This part looks for the share of B replaced by C that gives FeB4 (Pnnm) a lattice parameter b of 5.2539 Å, within 0.0008 Å. All runs use r2SCAN in VASP. The settings we can compute are limited to 0, 3.12, 6.25 and 12.5 %.

Our first run is at 6.25 % and gives 5.2388 Å.

The value is too low. With a single run we cannot yet tell the direction, so the next run is at 3.12 %, which gives 5.2419 Å.

The last step helped but did not go far enough, so we move on to 0 %. The result there is 5.2536 Å.

This meets the target of 5.2539 Å within the tolerance, so no further runs are needed.